This search looks for a crystal with an effective electron mass of 0.447 mₑ, within 0.010 mₑ, among 10 crystals that contain fluorine. The effective electron mass is calculated with GLLB-SC in GPAW 26.7.0, one candidate at a time. The crystal structures were relaxed beforehand with r2SCAN. Earlier calculations give the minimum direct gap for every candidate. They are listed below.

| candidate | structure | minimum direct gap (eV) |
|---|---|---|
| Ca2PF | P-3m1 | 2.3 |
| Y3CF5 | P-62m | 2.8 |
| CaCdPF | P4/nmm | 2.5 |
| CsCdF3 | cubic perovskite | 7.4 |
| BaMgI2F2 | Cm | 5.0 |
| SnPbBr2F2 | P4mm | 4.0 |
| Ga4As3F3 | Cm | 1.6 |
| Ca2NF | P-3m1 | 4.1 |
| Ca2CdSe2F2 | P-4m2 | 3.6 |
| Ca2AsF | P-3m1 | 1.7 |

The choice of candidates is guided by earlier results for crystals that contain fluorine. In these, the effective electron mass is mostly larger when the minimum direct gap is larger. Candidate one is CsCdF3. It yields 0.477 mₑ. Since the value is too high, the next crystal needs a smaller minimum direct gap. BaMgI2F2 has a minimum direct gap of 5.0 eV. Its calculated value is 0.827 mₑ. BaMgI2F2 breaks the expected tendency. Its result is further from the target than before. The minimum direct gap is therefore not the only factor. Since the value is too high, the next crystal needs a smaller minimum direct gap. Ga4As3F3 has a minimum direct gap of 1.6 eV. Its calculated value is 0.105 mₑ. The linear estimate through the last two points is a minimum direct gap of about 3.2 eV. No remaining candidate matches it exactly. Ca2CdSe2F2 is nearest, at 3.6 eV, and gives 0.340 mₑ. A linear estimate from the last two results points to a minimum direct gap of about 4.5 eV. The closest remaining candidate is Ca2NF, with 4.1 eV. Its result is 0.454 mₑ. This crystal meets the tolerance. The search among candidates is complete.